Searching crystals that contain lanthanum for a chosen formation energy

The aim was to find, among 12 crystals that contain lanthanum, one whose formation energy is -0.66 eV/atom to within 0.09 eV/atom, calculating candidates one after another with PBEsol in VASP 6.6.1.

From earlier calculations, the candidates have the following values of volume per atom.

```
candidate  structure  volume per atom (Å³)
La2Se2O         Pnma                 24.47
LaTi2AlO6     Pmn2_1                 11.01
La2Sc3N5        Immm                 13.65
CaLaBi          Cmm2                 32.60
LaTi2AgO6     P4/mmm                 11.56
LaZnPd2     P6_3/mmc                 19.70
La2V2O9         C2/m                 13.06
Sr2LaRuO6        R-3                 14.53
KLaHf2O6        Amm2                 13.64
LaScCO           R3m                 14.97
LaHfCoAu        Amm2                 20.24
LaAgSO        P4/nmm                 17.94
```

Among crystals that contain lanthanum, a larger volume per atom has mostly gone with a higher formation energy in earlier results, and this guides which candidate to try.

1. Starting with LaAgSO, we obtain -2.07 eV/atom.
2. Since the result is too low, we chose La2Se2O, whose volume per atom is larger at 24.47 Å³, and obtained -2.60 eV/atom.
3. The result for La2Se2O moved away from the target, against the rule of thumb, so the volume per atom is clearly not all that counts. We continued the search nonetheless. Since the result is too low, we chose CaLaBi, whose volume per atom is larger at 32.60 Å³, and obtained -0.74 eV/atom.

With this the target of -0.66 eV/atom is met within the tolerance, and this crystal is the answer.